This entry records a search among 10 crystals of two elements for one with an effective hole mass of 0.48 mₑ, within 0.02 mₑ. Candidates are calculated one after another with PBEsol, using Elk 10.4.9. Structural relaxation was carried out separately, with r2SCAN, before these values were calculated. The candidates and their minimum direct gap, taken from earlier calculations, are shown below.

\begin{tabular}{lr}
\hline
candidate & minimum direct gap (eV) \\
\hline
BaS (rock salt) & 2.223 \\
CaS (rock salt) & 3.063 \\
GaN (zinc blende) & 1.716 \\
PbS (rock salt) & 0.329 \\
SnC (zinc blende) & 0.718 \\
SiC (zinc blende) & 4.458 \\
GeC (P6\_3mc) & 3.102 \\
GeC (zinc blende) & 3.361 \\
SrS (rock salt) & 2.844 \\
CsI (CsCl type) & 3.717 \\
\hline
\end{tabular}

The choice is guided by earlier results for crystals of two elements: in these, the effective hole mass is mostly larger where the minimum direct gap is larger.

1. Starting with GeC (P6_3mc), the result is 0.45 mₑ.
2. Since this lies below the target, the next candidate is GeC (zinc blende), with a larger minimum direct gap of 3.361 eV. It gives 0.34 mₑ.
3. Contrary to the rule of thumb, GeC (zinc blende) takes the value further from the target. Evidently the minimum direct gap is not the only factor. As the result is too low, the search moves to a larger minimum direct gap, choosing SiC (4.458 eV). This gives 0.49 mₑ.

The search is complete after three runs, as this is the crystal sought.